# Screening crystals with the Heusler structure by Fermi velocity

The aim is to find, among 16 crystals with the Heusler structure, one whose Fermi velocity comes to 1.4 ×10⁵ m/s, within 0.2 ×10⁵ m/s. I ran LDA in CP2K 2026.2 for one candidate at a time.

From earlier calculations I already have the mean nearest-neighbour distance of every candidate. They are listed here:

```
candidate,mean nearest-neighbour distance (Å)
TiCo2Bi,2.626
MnFe2Si,2.372
MnCo2Si,2.387
ZrAlCu2,2.649
TiNi2Sn,2.585
Ni2AgSi,2.491
TiAlCu2,2.554
MnNi2Ge,2.445
MgCdAg2,2.832
ZnNi2Ge,2.454
TiInCu2,2.646
ZrCdAg2,2.861
ScInCu2,2.709
VFe2Si,2.388
NiAg2Sn,2.744
MnNi2Sn,2.553
```

For crystals with the Heusler structure, the earlier data suggest a pattern: the mean nearest-neighbour distance and the Fermi velocity mostly rise together. So when I needed a higher Fermi velocity, I looked at candidates with a larger mean nearest-neighbour distance. I calculated TiAlCu2 first. The result was 5.0 ×10⁵ m/s. To bring the value down, I turned to a crystal with a smaller mean nearest-neighbour distance. That was MnFe2Si, at 2.372 Å, which gave 1.4 ×10⁵ m/s. This crystal is the one I was looking for, so the search ends here.